Matching a target mean nearest-neighbour distance of PtRhRu2 (P3m1) through adjustment of the strain along [1-100] under uniaxial stress

The aim is to determine the strain along [1-100] under uniaxial stress at which the mean nearest-neighbour distance of PtRhRu2 (P3m1) reaches 2.679 Å to within 0.001 Å. The question is addressed through calculations with SevenNet-0 in SevenNet. Runs were possible at -3.6, -2.4, -1.2 and 0 % only, and the discussion below is confined to these settings.

As a starting point, the calculation at 0 % gives 2.687 Å. At −1.2 %, the calculation gives 2.678 Å. This setting was selected because the preceding value was too high and because stretching a crystal usually moves its atoms apart. As this value is within the tolerance of the target, the search is concluded, having required two runs in total.